Finding the pressure that gives TiCoSb (half-Heusler) a chosen effective electron mass

Which pressure gives TiCoSb (half-Heusler) an effective electron mass of 2.17 mₑ? We accept any result within 0.01 mₑ. To find out, we run rev-vdW-DF2 calculations in CP2K. Keep in mind that only a few settings are available. They are 0, 2, 4 and 6 GPa.

We begin at 0 GPa. The first run gives 2.23 mₑ. The first run sat at one end of the range of settings, and its result came out too high. That leaves settings on one side only. The next run, at 2 GPa, gives 2.20 mₑ.

A linear estimate from the last two runs points to about 4.0 GPa. We cannot use that exact value. The closest setting is 4 GPa, and it gives 2.17 mₑ. This value lies within the tolerance. The search ends after three runs.